Which of 14 crystals of space group P3m1 has a bulk modulus of 28.9 GPa within 6.0 GPa? The bulk modulus is calculated with PET-MAD-S 1.6 in UPET 0.3.1, one candidate at a time.

Values of volume per atom for all candidates, taken from earlier calculations, are as follows.

```
candidate	volume per atom (Å³)
BaCaY2Mg8	28.619
Ge7C	20.080
MgZn5Se3S3	21.676
HfSiC2	13.083
CdHg2S3	25.876
Al2CuPt	14.516
CdSnTeSe	34.190
TiTaNbC3	10.857
GaInAsP	24.284
YScAlN3	11.364
GaIn5SbAs5	28.521
In6SbAs3P2	28.476
InCuSe2	24.538
Al2InP3	22.185
```

Previous results for crystals of space group P3m1 link a larger volume per atom mostly to a lower bulk modulus, and the choice is based on this.

HfSiC2 comes first and gives 170.1 GPa. The value exceeds the target, so BaCaY2Mg8, with a larger volume per atom of 28.619 Å³, comes next and gives 30.4 GPa. This result is within tolerance of the target, so this is the crystal sought.